# The thickness of a film with (110) faces that gives Mg3ZnO4 (P4/mmm) a chosen electron affinity

The search varies the thickness of a film with (110) faces until the electron affinity of Mg3ZnO4 (P4/mmm) matches 2.58 eV within 0.01 eV, using PBE in GPAW. Runs are possible at 4.3, 6.4, 8.5 and 10.7 Å only.

At 10.7 Å, the first calculation gives 2.49 eV. The first result, from a setting at the end of the range, lies below the target. The remaining settings all lie on one side, and the search picks 6.4 Å from them. This run returns 2.58 eV. This meets the target of 2.58 eV within the tolerance, so no further run follows.